**Tuning the strain along [010] under uniaxial stress to reach a chosen volume per atom for Si5Ge (C2/m)**

The exercise asked at which strain along [010] under uniaxial stress the volume per atom of Si5Ge (C2/m) reached 19.67 Å³, within 0.04 Å³. Calculations with LDA in GPAW were used to answer it. Runs could be carried out only at -4.5, -3, -1.5 and 0 %, so the search was restricted to these settings.

The first run, at 0 %, gave 20.11 Å³. At this stage the value was too high. It is known that stretching a crystal usually gives it more volume. The search therefore continued with −1.5 %, and the result was 19.93 Å³. From the last two runs, a linear estimate put the target at about −3.7 %. The nearest setting we could use was −3 %. It gave 19.74 Å³. Since the last step had not gone far enough, we continued to −4.5 %, which gave 19.56 Å³. We found that the target of 19.67 Å³ fell between the results for −4.5 % and −3 %, which were adjacent settings. Neither was within the tolerance. The best available setting was therefore −3 %, with 19.74 Å³, and a straight line between the two results suggested about −3.6 %.